Screening of crystals that contain tin for a target elastic constant C12

This search looked for a crystal among 10 crystals that contain tin with an elastic constant C12 of 19 GPa, within 1 GPa. The elastic constant C12 was computed one candidate at a time, with PET-OMAD-S in UPET. From earlier calculations, the volume per atom of every candidate was already known. These values are listed below.

| candidate | volume per atom (Å³) |
|---|---|
| SnSb (rock salt) | 28.12 |
| CdSnP2 (R3m) | 25.25 |
| SnP (rock salt) | 20.92 |
| Zn2GeSnP4 (I-4) | 20.97 |
| Si5Sn2 (R3m) | 23.60 |
| SiSn (rock salt) | 21.65 |
| SiSn3S8 (R-3m) | 21.60 |
| Si2SnPbC2 (P3m1) | 17.29 |
| Ta6AlSnC4 (P-6m2) | 13.45 |
| Ga4GeSn3 (I-42m) | 21.52 |

Among crystals that contain tin, a larger volume per atom had mostly come with a lower elastic constant C12 in earlier results, so this trend was followed when picking candidates.

First, Si2SnPbC2 was calculated, giving an elastic constant C12 of 60 GPa. The value was too high. The next candidate therefore had a larger volume per atom: Si5Sn2, with 23.60 Å³, which gave 46 GPa. Because the result was too high, the search turned to a larger volume per atom. SnSb, with a volume per atom of 28.12 Å³, gave 19 GPa. This matched the target of 19 GPa, and the search was stopped.